Sought here is the pressure at which NiS (NiAs type) attains a lattice parameter a of 3.3245 Å, within 0.0040 Å, as calculated with LDA in SIESTA. Runs are restricted to 0, 5, 10 and 15 GPa, and no intermediate settings can be computed.

Starting at 0 GPa, the calculation yields 3.3798 Å.

So far the value is too high. Since pressure usually shortens the lattice parameters, the next setting lies on the side that corrects this, and 10 GPa gives 3.3239 Å.

That is close enough to 3.3245 Å, so the search stops after two runs.